# Biaxial strain in the (111) plane as a handle on the volume per atom of SrSnO3 (cubic perovskite)

For SrSnO3 (cubic perovskite), we want the biaxial strain in the (111) plane that gives a volume per atom of 14.6 Å³ within 0.1 Å³. Calculations with BLYP+D3(BJ) in SIESTA settle this. Keep in mind that runs can be done only at -1.5, 0, +1.5 and +3 %.

Our first run is at +1.5 %. It yields 14.3 Å³.

Our value is too low. It is known that stretching a crystal usually gives it more volume. Following that, we try +3 % and obtain 14.6 Å³. This meets the target of 14.6 Å³ within the tolerance, so no further runs are needed. In total the search took two runs.